Using PBEsol in GPAW 26.7.0, we calculate the Young's modulus of candidates from a set of 12 crystals of three elements, one at a time, until one lies within 20.0 GPa of 594.7 GPa. Earlier calculations give the volume per atom for each of the candidates, as listed below.

| candidate | structure | volume per atom (Å³) |
|---|---|---|
| AlNiCu | P3m1 | 12.11 |
| Si3SnC4 | P3m1 | 11.69 |
| Al2PtRu | P4/mmm | 13.59 |
| InAlN2 | P4/mmm | 10.70 |
| ZrCoAs | half-Heusler | 16.00 |
| TaW2C3 | P-6m2 | 10.60 |
| Lu2HfB6 | R-3m | 10.46 |
| AlInP2 | R3m | 22.79 |
| KZnF3 | cubic perovskite | 13.30 |
| Si4Ge3C | P-43m | 18.09 |
| Mg3TeSe2 | I-4m2 | 28.37 |
| Li2InAg | Heusler | 16.42 |

The choice is guided by what earlier results show for crystals of three elements: where the volume per atom is larger, the Young's modulus is mostly lower.

1. First we calculate Si4Ge3C and get 156.5 GPa.
2. Since the result is too low, the next candidate should have a smaller volume per atom. We take TaW2C3 (10.60 Å³) and get 589.4 GPa.

TaW2C3, with 589.4 GPa, meets the target of 594.7 GPa. That took two runs.